# Dependence of the volume per atom of SiC (P6_3mc) on strain along [11-20] under uniaxial stress

Target: a volume per atom of 10.509 Å³ for SiC (P6_3mc), to within 0.010 Å³. Variable: strain along [11-20] under uniaxial stress. Calculations: MACE-MPA-0, MACE 0.3.16. Calculations are available only at -2, -1, 0, +1 and +2 %.

The first run, at +1 %, gives 10.647 Å³. It is known that stretching a crystal usually gives it more volume. As the value so far is too high, the search continued with 0 %. The result was 10.581 Å³. The straight line through the previous two results meets the target at roughly -1.1 %, so the next run is at -1 %, the closest setting available. It gives 10.513 Å³. This meets the target within the tolerance. No further runs were made.